### CuBiSCl2 (Cmcm): minimum direct gap controlled by strain along [010] under uniaxial stress

At which strain along [010] under uniaxial stress does CuBiSCl2 (Cmcm) attain a minimum direct gap of 0.605 eV, to within 0.006 eV? This was determined from PBE calculations performed with VASP 6.6.1. Calculations are available only at the following settings: -3, -2, -1 and 0 %.

The first run, at -3 %, gives 0.528 eV.

The first run used the extreme setting and returned a value that was too low. This left settings on a single side of it, of which -1 % was tried next. The result was 0.606 eV.

With the target of 0.605 eV reproduced within the tolerance, the search is complete.

Interpolation between the calculated points places the exact value of 0.605 eV near -1.03 %.